# Search among crystals of 5 elements for a wanted formation energy

Which of 8 crystals of 5 elements has a formation energy of -0.413 eV/atom, within 0.030 eV/atom? To answer this, the formation energy was calculated for one candidate at a time with PBE+D3(BJ) in Quantum ESPRESSO.

The mean atomic mass is already known for every candidate and is listed below.

| candidate | mean atomic mass (u) |
|---|---|
| AlGa2In9Te3Se9 (P31m) | 95.6 |
| LiH4C3N3O4 (P-1) | 10.2 |
| Bi3Sb3Te6Se2S (Cm) | 129.9 |
| AlGaIn2Te2Se2 (Pm) | 92.4 |
| AlGa3Ag4Se4O4 (R3m) | 65.5 |
| BaSrH3NO6 (P-6) | 28.2 |
| Al2GaIn9Te3Se9 (P31m) | 93.8 |
| Al3B3SbP2N3 (P-62m) | 28.3 |

Since, for crystals of 5 elements, a higher mean atomic mass has mostly been found together with a higher formation energy, this trend served as a guide for the choice.

For Bi3Sb3Te6Se2S, the first candidate, the result is -0.249 eV/atom. The value lies above the target. The search therefore moves to AlGa2In9Te3Se9, whose mean atomic mass of 95.6 u is lower, and obtains -0.426 eV/atom. Because this result lies within the tolerance, this crystal is the one sought, identified after two runs.